Finding a crystal with the right density among crystals of space group C2/m

Among 16 crystals of space group C2/m, we are looking for one with a density of 8.21 g/cm³, within 0.30 g/cm³. We compute the density for one crystal after another, using PET-OMAD-S in UPET. The table below gives the mean atomic mass of each candidate, which we know in advance.

```
candidate   mean atomic mass (u)
Au3BiTe4                     164
CaAs3                         66
WMoSi2Ge2                     80
Sc3GaIn2N6                    43
HfMoN2                        76
TaNb5C2N4                     60
HfTa2Nb2C5                    79
CaZnAg                        71
Zr2Ti2SiGe                    63
TiNbAl6                       38
Sc2AlGaN4                     30
Si3Ge2                        46
Zr6Al5Ga                      63
Nb6CN5                        53
YSc5N6                        33
TiSn3Te4S4                    87
```

For crystals of space group C2/m, earlier results suggest that a higher mean atomic mass mostly goes with a higher density. That tells us which candidate to try. We begin with HfTa2Nb2C5. The calculation gives 11.66 g/cm³. The result exceeds the target, so a lower mean atomic mass is needed. TiNbAl6 has 38 u and gives 4.02 g/cm³. A straight line through the two latest results crosses the target at a mean atomic mass of about 60 u. So we pick TaNb5C2N4, with 60 u, and get 9.37 g/cm³. If we draw a straight line through the last two points, the target sits near a mean atomic mass of 55 u. The nearest remaining candidate is Nb6CN5, at 53 u, which gives 8.31 g/cm³. That matches the target of 8.21 g/cm³, and we can stop after four runs.